A target ionisation energy among sheets that contain selenium

Which of 9 sheets that contain selenium reaches an ionisation energy of 6.150 eV, within 0.020 eV? To answer this, the ionisation energy is computed with rSCAN in GPAW for one candidate at a time. The geometries entering the workflow had already been relaxed using PBE, not the method of the property calculations.

Earlier calculations already provide the band gap for every candidate, and these values are collected in the following table.

```
candidate   band gap (eV)
Sb2Se3              0.959
Ga3TeSeS            2.060
HfTeSe              0.171
Ga3TeSe2            1.963
Ga6Te2SeS3          2.075
Bi2Se3              1.393
As2Se3              0.861
GaInSe2             1.844
Ga6Te2Se3S          1.997
```

Earlier results for sheets that contain selenium indicate that a larger band gap mostly goes with a higher ionisation energy, and the workflow uses this to choose among the candidates.

1. Beginning with Bi2Se3, the workflow obtains an ionisation energy of 5.918 eV.
2. Since the result lies below the target, a crystal with a larger band gap is taken next: GaInSe2, at 1.844 eV, which gives 6.143 eV.

With this value the crystal meets the requirement, and no further candidates need to be calculated.